The aim here is a volume per atom of 11.29 Å³ for FeNi (C2/m), to within 0.01 Å³, by adjusting the strain along [001] under uniaxial stress. Each trial is a calculation with PET-OMat-S in UPET. It helps to keep in mind that the calculations cover just -1.6, -0.8, 0, +0.8 and +1.6 %, and nothing beyond these settings.

The first run, at 0 %, gives 11.25 Å³.

With the current result too low, physics offers a clear hint: stretching a crystal usually gives it more volume. Following that hint, the search moves to +1.6 %, which gives 11.33 Å³.

If the result changed in a straight line, the target would lie at about +0.80 %. The run at +0.8 %, the nearest available setting, gives 11.29 Å³.

The value now falls within the accepted range around the target, so the search is complete after three runs.